Calculations with PBEsol in GPAW 26.7.0 are used to find out at which strain along [100] under uniaxial stress the mean nearest-neighbour distance of Si2Ge (Cm) equals 2.368 Å, within 0.001 Å. Only the following settings are available for runs: -2, -1, 0, +1 and +2 %.

We begin at +1 % and obtain 2.371 Å. Our current result is too high. We know that stretching a crystal usually moves its atoms apart, and this tells us to move to 0 %. There the value is 2.368 Å. We have reached the target of 2.368 Å within the tolerance, which ends the search.